# Search over biaxial strain in the (0001) plane for a target band gap in Ga6TeSe3S2 (P321)

This search looks for the biaxial strain in the (0001) plane that brings the band gap of Ga6TeSe3S2 (P321) to 1.396 eV within 0.020 eV. All runs use PBE+D3(BJ) in GPAW 26.7.0. The available settings were limited to -3.6, -2.4, -1.2 and 0 %.

A first run is made at 0 % and gives 1.023 eV. Starting at the edge of the range produced a result that was too low. The search therefore continues on the one remaining side with -1.2 %, for which the calculation gives 1.218 eV. The last two runs, joined by a straight line, point to about -2.3 %. The run is made at -2.4 %, the nearest available setting, with a result of 1.329 eV. According to a straight line through the two latest runs, the target should be met near -3.1 %. The nearest setting, -3.6 %, gives 1.442 eV. Between -3.6 % and -2.4 %, two neighbouring settings, the result passes through 1.396 eV, but neither one lies within the tolerance. The nearest result is 1.442 eV for -3.6 %. A straight line between them would reach the target at roughly -3.1 %.